Crystals that contain selenium with a desired Debye temperature

Which of 13 crystals that contain selenium has a Debye temperature of 278 K, within 6 K? We calculate the Debye temperature one candidate at a time with PBEsol+D3(BJ) in SIESTA. Previously calculated mean nearest-neighbour distances of the candidates are given below.

| candidate | structure | mean nearest-neighbour distance (Å) |
|---|---|---|
| Cu2HgSnSe4 | I-4 | 2.45 |
| ZnHgSe2 | P-4m2 | 2.50 |
| MgSe | zinc blende | 2.56 |
| MgCd4Se5 | I-4m2 | 2.61 |
| Cs4SeS4 | P-43m | 2.88 |
| Zn4TeSeS2 | P-42m | 2.39 |
| Cd3HgSe2S2 | Pmm2 | 2.54 |
| Cd4HgSe5 | I-4m2 | 2.63 |
| Zn4SeS3 | P-43m | 2.34 |
| ZnSe | zinc blende | 2.44 |
| ZnAlAsSe | R3m | 2.42 |
| Zn2HgTe2Se | I-4m2 | 2.59 |
| Zn4CdSe3S2 | I-4m2 | 2.40 |

Among crystals that contain selenium, a larger mean nearest-neighbour distance has mostly gone with a lower Debye temperature in earlier results, and this guides the search.

We start with ZnHgSe2, whose Debye temperature comes out as 173 K. This is too low, so a crystal with a smaller mean nearest-neighbour distance follows: Zn4SeS3 (2.34 Å), giving 334 K. A linear estimate places the target near a mean nearest-neighbour distance of 2.40 Å. The closest remaining candidate, Zn4CdSe3S2 at 2.40 Å, yields 271 K. The linear estimate is a mean nearest-neighbour distance of about 2.39 Å. Zn4TeSeS2, whose mean nearest-neighbour distance is 2.39 Å, comes nearest and gives 277 K. This is the crystal sought, found after four runs.